This search goes through 13 films with (010) faces looking for an ionisation energy of 5.5 eV (tolerance 0.1 eV). Each candidate is calculated on its own, using PW91 in GPAW. Structures come from an earlier relaxation with PBE. Below is the band gap per candidate, as found in earlier calculations.

| candidate | crystal structure | film | band gap (eV) |
|---|---|---|---|
| Mg2TeS(010) | Cm | 8.7 Å | 2.35 |
| GaInAsP(010) | Cm | 10.3 Å | 1.02 |
| ZnCd3Te2Se2(010) | Cm | 8.9 Å | 1.44 |
| Si3Ge4SnPbC(010) | Cm | 3.9 Å | 0.59 |
| AlGa2Sb2As(010) | – | 9 Å, As at the surface | 0.77 |
| Al2GaAs3(010) | – | 12 Å, As at the surface | 1.09 |
| MgHf2O5(010) | Cmcm | 10.4 Å | 3.61 |
| Sc2GeTe2Se2(010) | Imm2 | 8.7 Å | 0.68 |
| MgSiN2(010) | Pna2_1 | 16.2 Å | 3.02 |
| ZnCd2SeS2(010) | Imm2 | 6.2 Å | 1.55 |
| Al5Ga5In5As9P6(010) | – | 10 Å, P at the surface | 0.83 |
| Al2Ga4Sb4AsP(010) | – | 9 Å, P at the surface | 0.66 |
| K6Au6Ge3Te4Se8(010) | – | 10 Å, Te at the surface | 1.30 |

Earlier work on films with (010) faces suggests a rule of thumb: where the band gap is larger, the ionisation energy is mostly higher too. We follow it here.

We started with Al5Ga5In5As9P6(010). Its ionisation energy comes out at 5.2 eV. Too low, so we chose K6Au6Ge3Te4Se8(010), with a larger band gap of 1.30 eV. It gives 5.0 eV. The result for K6Au6Ge3Te4Se8(010) goes against the guide, so there is more at play than band gap. We keep going. A larger band gap is sought because the last value is too low. The candidate Mg2TeS(010) (2.35 eV) is taken and gives 5.8 eV. Too high, so we chose ZnCd2SeS2(010), with a smaller band gap of 1.55 eV. It gives 5.7 eV. Since the value exceeds the target, the next candidate is ZnCd3Te2Se2(010), whose band gap is smaller at 1.44 eV. Its result is 5.5 eV. This is the crystal we were looking for, found after five runs.